Search over biaxial strain in the (001) plane for a target volume per atom of Ba2CaMoO6 (Fm-3m)

At which biaxial strain in the (001) plane does the volume per atom of Ba2CaMoO6 (Fm-3m) reach 14.50 Å³, within 0.07 Å³? Calculations with PBE in SIESTA answer this. Runs are possible only at -3, -1.5, 0, +1.5 and +3 %.

The search starts at 0 %. The result is 15.17 Å³.
So far the value is too high. It is known that stretching a crystal usually gives it more volume. This points to -1.5 % as the next setting. The result is 14.84 Å³.
Joined by a straight line, the last two runs reach the target at about -3.0 %. So the next run is at -3 %, the nearest setting available. It gives 14.52 Å³.
This is within the tolerance of the target. The search ends with three runs in total.